Density of PbS (rock salt) versus biaxial strain in the (111) plane: search for a target value

Runs with r2SCAN in GPAW determine at which biaxial strain in the (111) plane the density of PbS (rock salt) comes to 7.271 g/cm³, within 0.020 g/cm³. Calculations are available only at -1.5, 0, +1.5 and +3 %.

The first run, at 0 %, gives 7.479 g/cm³. As the value is too high and stretching a crystal usually lowers its density, the next run uses +1.5 %. The result is 7.375 g/cm³.

A straight line through the last two runs reaches the target at about +3.0 %. The nearest available setting, +3 %, gives 7.280 g/cm³. This lies within the tolerance, and the search is complete.